The task is to find, among 10 crystals of the Cu3Au type that contain palladium, one whose longitudinal speed of sound is 3.985 km/s to within 0.050 km/s. Each candidate is calculated separately with PET-MAD-S 1.6 in UPET.

The volume per atom of the candidates, from earlier calculations, is as follows.

```
candidate	volume per atom (Å³)
Cu3Pd	12.362
Ag3Pd	16.737
ScPd3	15.689
AgPd3	15.522
LuPd3	16.631
Pd3Sn	16.054
Au3Pd	17.079
AuPd3	15.648
Cd3Pd	18.641
LaPd3	18.495
```

Among crystals of the Cu3Au type that contain palladium, a larger volume per atom mostly goes with a lower longitudinal speed of sound, according to earlier results. We use this to choose the next candidate.

First, AgPd3 is calculated. The result is 4.239 km/s.

Too high. A larger volume per atom should help, so the next candidate is LuPd3, with a volume per atom of 16.631 Å³. It gives 3.999 km/s.

Since this result lies within the tolerance, this crystal is the one sought.